We determine, through calculations with PBEsol in VASP 6.6.1, the biaxial strain in the (110) plane at which the minimum direct gap of GaAlN2 (P-4m2) equals 2.61 eV within 0.02 eV. Because the runs could be performed only at -1.5, 0, +1.5 and +3 %, the search for the wanted value is restricted to these settings.

A first calculation at 0 % gives 2.80 eV.

This is too high, and a single run does not show which way to go, so a second run is made at −1.5 %. It gives 2.85 eV.

Reversing direction after the last step moved away from the target, a run at +1.5 % gives 2.61 eV.

That is close enough to the target of 2.61 eV, and the search is complete after three runs.